At which pressure does the mean nearest-neighbour distance of Rb5PI2 (P4/mmm) reach 3.4588 Å, within 0.0070 Å? We answer this with PBE+D3(BJ) calculations in Quantum ESPRESSO 7.5. We can only run the calculations at 0, 0.5, 1 and 2 GPa.

At 0 GPa, the first result is 3.5450 Å.

The current value is too high. From physics, pressure usually brings the atoms closer together. That points us to 0.5 GPa, and the run gives 3.4958 Å.

The linear estimate from the last two runs puts the target near 0.88 GPa. We run at 1 GPa, the closest setting available, and get 3.4562 Å.

The result matches the target within the tolerance, so we stop here.

For reference, here are all the runs from this search, in the order they were carried out:

| pressure (GPa) | mean nearest-neighbour distance (Å) |
|---|---|
| 0 | 3.5450 |
| 0.5 | 3.4958 |
| 1 | 3.4562 |